This brief seeks the share of Ga replaced by In that brings the lattice parameter a of GaSn (I-4m2) to 5.60 Å within 0.02 Å, using r2SCAN in the unnamed code. Runs can be performed only at 0, 33.3, 66.7 and 100 %.

At 66.7 %, the first result is 5.72 Å. This lies above the target, and one point gives no direction. A second run at 33.3 % returns 5.60 Å. This is within the tolerance, so the search ends.